## Finding the biaxial strain in the (001) plane at which TaNbP2 (Imm2) reaches a given volume per atom

Our task is to locate the biaxial strain in the (001) plane that brings the volume per atom of TaNbP2 (Imm2) to 16.230 Å³, within 0.030 Å³, by means of PBE calculations in GPAW 26.7.0. The admissible settings for a run are -1.6, -0.8, 0, +0.8 and +1.6 %. No other values can be treated.

The calculation at 0 %, our starting point, gives 15.949 Å³.

Because stretching a crystal usually gives it more volume, a result that is too low tells us on which side of the current setting to look. The next run uses +0.8 % and yields 16.093 Å³.

Drawing a straight line through the two most recent points, we expect the target at roughly +1.56 %. The closest setting we can use is +1.6 %. It gives 16.216 Å³.

This agrees with the target within the tolerance, and the search concludes.